Which biaxial strain in the (0001) plane gives the minimum direct gap we want for Tl2SnAs2S6 (P-3)

This search looks for the biaxial strain in the (0001) plane at which the minimum direct gap of Tl2SnAs2S6 (P-3) hits 0.739 eV to within 0.020 eV, using LDA as implemented in GPAW. Before these calculations, all structures had been relaxed with r2SCAN. The setup allows runs at -2.4, -1.2, 0, +1.2 and +2.4 % and at nothing in between.

Starting point: 0 %, which gives 0.954 eV. Above target. To learn which way the value moves, we run at +1.2 % as well and obtain 0.842 eV.

A straight line through the last two runs reaches the target at about +2.3 %. The nearest setting we can use is +2.4 %, and it gives 0.741 eV. That meets the target of 0.739 eV within the tolerance, so no further runs are needed.

The table below collects every run mentioned so far, kept in the order it was carried out.

| strain (%) | minimum direct gap (eV) |
|---|---|
| 0 | 0.954 |
| 1.2 | 0.842 |
| 2.4 | 0.741 |